Screening crystals that contain zinc for a target minimum direct gap

To find a minimum direct gap of 0.734 eV, within 0.100 eV, among 10 crystals that contain zinc, we calculate the minimum direct gap of single candidates in turn, with r2SCAN in VASP. The atomic positions and cell shapes come from an earlier relaxation with PBEsol.

Before any calculation, we already know the mean atomic mass of each candidate, as listed below.

| candidate | structure | mean atomic mass (u) |
|---|---|---|
| Mg3ZnS4 | P-6m2 | 33 |
| ZnAl2S4 | spinel | 35 |
| Zn4TeS3 | P3m1 | 61 |
| La2ZrZnO6 | R-3 | 53 |
| Zn2TeSe | P-4m2 | 84 |
| HfZn2SiO6 | R3 | 43 |
| ZnPdP4 | Pc | 49 |
| ZnSiO3 | R32 | 28 |
| MgZn3HgS5 | R3m | 58 |
| Zn2CdO3 | I-4m2 | 49 |

To choose the next candidate, we use a trend seen in earlier results for crystals that contain zinc: where the mean atomic mass is higher, the minimum direct gap is mostly smaller.

The search opens with ZnAl2S4. Its minimum direct gap is 2.931 eV. The result is above the target. We therefore try MgZn3HgS5, with a higher mean atomic mass of 58 u, and obtain 1.442 eV. Since we are above the target, we choose a crystal with a higher mean atomic mass. Zn4TeS3, at 61 u, gives 0.771 eV. This crystal meets the requirement, which completes the search.